At which strain along [010] under uniaxial stress does the volume per atom of AlBSbAs (Pmm2) come to 20.64 Å³, within 0.01 Å³? Calculations with PBEsol, carried out in GPAW, are used to answer this. The settings for which runs can be made are limited to 0, +0.5, +1 and +1.5 %. Values between or beyond these cannot be calculated.

The search begins at 0 %, where the result is 20.50 Å³. It is known that stretching a crystal usually gives it more volume. As the value so far is too low, the next setting lies on the side this indicates, and the run at +0.5 % gives 20.56 Å³.

A linear estimate from the last two results places the target at about +1.17 %. The closest setting available, +1 %, gives 20.62 Å³. The direction was correct but the step was insufficient. At +1.5 %, further along, the result is 20.68 Å³. Since +1 % and +1.5 % are adjacent settings whose results enclose the target of 20.64 Å³, and neither lies within the tolerance, no suitable setting exists. The best available is +1 %, giving 20.62 Å³. A linear estimate between the two results puts the target at about +1.17 %.